# Tuning V2CN (P4/mmm) to a chosen mean nearest-neighbour distance by varying the biaxial strain in the (110) plane

Using tblite with GFN1-xTB, we search for the biaxial strain in the (110) plane at which V2CN (P4/mmm) has a mean nearest-neighbour distance of 1.989 Å, to within 0.002 Å. Runs can be done at -2.4, -1.6, -0.8 and 0 %, but not at any setting in between or beyond.

A first calculation at 0 % yields 2.039 Å. The value we have is too high, and we know that stretching a crystal usually moves its atoms apart. That points us to -0.8 %. This run gives 2.023 Å.

Drawing a straight line through the last two points puts the target near -2.50 %, so we run at -2.4 %, the closest setting available, and get 1.990 Å. This result is close enough, so no further runs are needed.